Finding the biaxial strain in the (100) plane that gives NbMo (Cmmm) a chosen maximum zone-centre phonon frequency without LO shift

Suppose we want the maximum zone-centre phonon frequency without LO shift of NbMo (Cmmm) to be 252 cm⁻¹, within 2 cm⁻¹. At which biaxial strain in the (100) plane does this happen? We find out through calculations with PBEsol, run in GPAW. Only -1.5, 0, +1.5 and +3 % are available as settings for the runs, and any answer must be chosen from among them.

At -1.5 %, the starting point of the search, the result is 267 cm⁻¹.

Since the first run sat at the edge of the available settings and its value was too high, all remaining candidates lie on one side. Of these, 0 % comes next, and it gives 252 cm⁻¹. The result lies within the tolerance, which means the search is finished. Reaching 252 cm⁻¹ took two runs.